Crystals of space group I-4: screening by volume per atom

Search among 11 crystals of space group I-4 for a volume per atom of 25.997 Å³, tolerance 0.400 Å³. Each candidate run separately with HSE06 in VASP. Candidates and their mean atomic mass, known in advance:

```
candidate    mean atomic mass (u)
ZnAgAsO4                       45
MgCu2GeSe4                     67
Be2GeSnP4                      42
ZnCuAgSiSe4                    73
Mg2AlAgS4                      39
ZnCdSn2Sb4                    113
SiSnPb2Sb4                    131
Cd4TeSeS2                      90
Be2SiGeAs4                     52
TiSiO4                         23
CdCu2GeS4                      55
```

We pick using a trend seen before in crystals of space group I-4. Those with a higher mean atomic mass mostly have a larger volume per atom. The trend is not assumed beyond crystals of space group I-4. Started with MgCu2GeSe4. Got 22.875 Å³. Too low a result points to a higher mean atomic mass, and Cd4TeSeS2, at 90 u, is calculated next, yielding 28.605 Å³. Linear estimate: mean atomic mass near 80 u. Nearest remaining candidate is ZnCuAgSiSe4, at 73 u. Got 22.947 Å³. Result: none. Wanted a crystal with a mean atomic mass between 73 u and 90 u. This follows from the results so far and the rule that guided the search. No remaining candidate has a value there. Cd4TeSeS2 was nearest, at 28.605 Å³.